# Setting the band gap of ZnGeP2 (chalcopyrite) by varying the isotropic strain

Which isotropic strain gives ZnGeP2 (chalcopyrite) a band gap of 0.85 eV, within 0.01 eV? We address this with LDA calculations in the unnamed code. Calculations are available only at -3, -2.25, -1.5, -0.75 and 0 %.

Our first run uses 0 % and returns 1.00 eV. Starting from the end of the range gives a value that exceeds the target. All remaining settings lie on one side. The next choice is -0.75 %, giving 0.97 eV.

The last two runs define a straight line. This line meets the target at about -3.75 %. We use -3 %, the nearest available setting, and obtain 0.85 eV. This agrees with the target within the tolerance, and the search ends.